Adjusting pressure to reach a set mean nearest-neighbour distance for InAgSi2O6 (I-42m)

At which pressure does the mean nearest-neighbour distance of InAgSi2O6 (I-42m) come to 1.886 Å, within 0.002 Å? This is determined by calculations with SevenNet-l3i5+D3(BJ) in SevenNet 0.13.0. The available settings are limited to 0, 4, 8 and 12 GPa, and no runs are possible in between.

The first run, at 4 GPa, gives 1.904 Å.

The result so far is too high, and pressure usually brings the atoms closer together. On that basis the search continues with 8 GPa, which returns 1.894 Å.

By a linear estimate the target lies at about 11.2 GPa. The nearest setting, 12 GPa, is run next and gives 1.885 Å.

The search ends here, since the result is close enough to the target. Total: three runs.